## Finding the pressure that gives GaN (zinc blende) a target maximum zone-centre phonon frequency without LO shift

For GaN (zinc blende), we look for the pressure that gives a maximum zone-centre phonon frequency without LO shift of 526.43 cm⁻¹ within 1.00 cm⁻¹, using PBE calculations in VASP. We restrict the calculations to the settings 0, 1.5, 3 and 4.5 GPa, since the setup admits no others.

The first run, at 0 GPa, gives 513.03 cm⁻¹. With the first setting at the edge of the range and its value too low, the search has only one direction to go. It proceeds to 1.5 GPa, which gives 519.87 cm⁻¹. A straight line through the last two runs reaches the target at about 2.9 GPa. The nearest available setting is 3 GPa, and it gives 526.37 cm⁻¹. This lies within the tolerance, and the search ends after three runs.

Below we list the runs described so far, one row per run, in order of execution.

```
pressure (GPa)  max. phonon at Γ, no LO shift (cm⁻¹)
0                                             513.03
1.5                                           519.87
3                                             526.37
```